**The biaxial strain in the (10-10) plane at which KLuS2 (R-3m) reaches a target volume per atom**

To find the biaxial strain in the (10-10) plane for which the volume per atom of KLuS2 (R-3m) is 24.997 Å³ (within 0.100 Å³), I ran a series of PET-OMat-S+D3(BJ) calculations in UPET 0.3.1. Only -3, -1.5, 0, +1.5 and +3 % can be used as settings.

A first run at 0 % results in 24.035 Å³. At this point the result was too low. It is known that stretching a crystal usually gives it more volume, so the next run used +1.5 % and gave 24.542 Å³. A linear estimate from the last two points gives about +2.8 %, so I chose the nearest available setting, +3 %. This yields 25.058 Å³. That is close enough to the target of 24.997 Å³, and no further runs were needed.

Below, each run mentioned in the text appears in the order in which I performed it.

| strain (%) | volume per atom (Å³) |
|---|---|
| 0 | 24.035 |
| 1.5 | 24.542 |
| 3 | 25.058 |